**WSi2 (I4/mmm): choosing the pressure to obtain a given change in volume per atom**

To find the pressure that brings the change in volume per atom of WSi2 (I4/mmm) to −0.69 % within 0.09 %, a series of r2SCAN calculations was run in GPAW. Calculations are, however, available only at 1.5, 3, 4.5 and 6 GPa, so the answer must be drawn from these settings alone.

Starting at 3 GPa, one obtains −1.26 %. As the value is below the target and the direction is not yet known, a second point is taken at 4.5 GPa, giving −1.87 %.

A linear estimate from the last two points places the target near 1.6 GPa, so the next run is at 1.5 GPa, the closest setting available. It gives −0.64 %. The result lies within the tolerance, so no further runs are needed.